The aim of this numerical experiment is to find the biaxial strain in the (0001) plane at which the volume per atom of GaBS2 (P-6m2) reaches 16.96 Å³, within 0.07 Å³, using rev-vdW-DF2 calculations in VASP. Within the present set of calculations, the setting can take only the values -2.4, -1.2, 0, +1.2 and +2.4 %, and values in between are not accessible.

At 0 %, the starting point of the search, the result is 17.26 Å³.

As the current result is too high and stretching a crystal usually gives it more volume, the search continues on the side this indicates, with -2.4 %. That run gives 16.57 Å³.

A straight line through the last two runs reaches the target at about -1.0 %. The nearest available setting is -1.2 %, and there the calculation gives 16.92 Å³.

This lies within the tolerance around the target of 16.96 Å³, so the search ends here after three runs.